Screening of crystals that contain indium for a target formation energy

Target: a formation energy of −0.202 eV/atom, within 0.050 eV/atom. Candidates: 12 crystals that contain indium. Method: rSCAN in VASP, one candidate per run.

Values of mean nearest-neighbour distance for each candidate, from earlier calculations, are listed below.

| candidate | structure | mean nearest-neighbour distance (Å) |
|---|---|---|
| GaIn2Sb2P | P3m1 | 2.6212 |
| AlIn2Sb2P | I-4m2 | 2.6372 |
| InAu4Pd7 | P-43m | 2.6606 |
| In2AsP | R3m | 2.5791 |
| In2TeS | Fmmm | 2.8261 |
| InAlSb2 | P3m1 | 2.7194 |
| AlGaIn2N4 | Pm | 1.9624 |
| YSc2InN4 | Pmm2 | 2.2747 |
| Al3In2As3P2 | R3m | 2.4596 |
| InPt3 | Cu3Au type | 2.8413 |
| GaInBi2O6 | P-6m2 | 2.0910 |
| Al2InAs2N | I-4m2 | 2.2549 |

Among crystals that contain indium, a larger mean nearest-neighbour distance has mostly been found together with a higher formation energy in earlier results. This trend is used to select candidates.

The search starts with In2AsP, which gives −0.370 eV/atom. Too low. Moving to a larger mean nearest-neighbour distance, the next run is InAu4Pd7 (mean nearest-neighbour distance 2.6606 Å), with a result of 0.192 eV/atom. The linear estimate is a mean nearest-neighbour distance of about 2.6035 Å. Among the candidates not yet calculated, GaIn2Sb2P is closest with 2.6212 Å. It gives −0.236 eV/atom. This meets the target of −0.202 eV/atom, so the search ends with this crystal after three runs.